This section looks for the strain along [100] under uniaxial stress that brings the transverse strain of AlGa3In2As6 (Cm) to 0.3 % within 0.1 %. Each run is a PET-OMat-S calculation in UPET. The settings we are able to run are -2, -1, +1 and +2 %, and no others.

The first run, at +1 %, gives -0.2 %. It helps to remember that a crystal that is stretched in one direction usually shrinks across it. Our value is too low, so -2 % is the next setting on the right side, and it gives 0.5 %. A linear estimate from the last two runs points to about -1.1 %. We take -1 %, the closest available setting, and get 0.2 %. That falls within the tolerance, so the search is finished.